This search asks which of 10 crystals that contain cobalt reaches a density of states near the Fermi level of 1.323 states/eV per atom, within 0.030 states/eV per atom. We use PBEsol in the unnamed code and calculate one candidate at a time. The structures themselves come from an earlier relaxation with PBE, not from the method used for the properties. The table below gives the known mean atomic mass of each candidate.

```
candidate  structure  mean atomic mass (u)
MnCo2Pd         P4mm                  69.8
Fe4Co3          R-3m                  57.2
Co2Cu         I4/mmm                  60.5
Co3RuSi4          R3                  48.8
CoNiPd2O4       C2/m                  49.3
Co3Ir           R-3m                  92.3
Fe2CoNi           Cm                  57.3
MnCo2Pt         Pmm2                  92.0
FeCoNi          I4mm                  57.8
MnCo2Ni         Pmm2                  57.9
```

Earlier results for crystals that contain cobalt show that those with a higher mean atomic mass mostly have a higher density of states near the Fermi level. We used this to guide our choice of candidates. The calculation for MnCo2Ni, the first candidate, gives 1.520 states/eV per atom. That is too high. The next candidate should have a lower mean atomic mass, so we choose CoNiPd2O4, with 49.3 u, and obtain 0.484 states/eV per atom. If the result changes linearly with the mean atomic mass through the last two points, the target lies at about 56.3 u. We therefore take Fe4Co3, whose mean atomic mass of 57.2 u is the closest left, and get 1.165 states/eV per atom. The last two results define a straight line, which meets the target at a mean atomic mass of about 59.0 u. Of the remaining candidates, FeCoNi with 57.8 u is nearest to this, and it gives 1.312 states/eV per atom. So this is the crystal that was sought, and the search ends at this point.